For Ti5C2N3 (C2/m), the share of N replaced by B is varied until the distance to the site's neighbours reaches 2.169 Å within 0.001 Å. Each run is an r2SCAN calculation in the unnamed plane-wave code. No values are stored for settings other than 0, 4.76, 11.11 and 16.67 %.

Starting at 0 % gives a value of 2.143 Å. A first run at the edge of the range gave a value that was too low. Because settings remain on one side only, 4.76 % is tried next. It gives 2.159 Å.

The change went the right way and fell short, so the search continues to 16.67 %, where the result is 2.169 Å. With the target of 2.169 Å met within the tolerance, the search ends.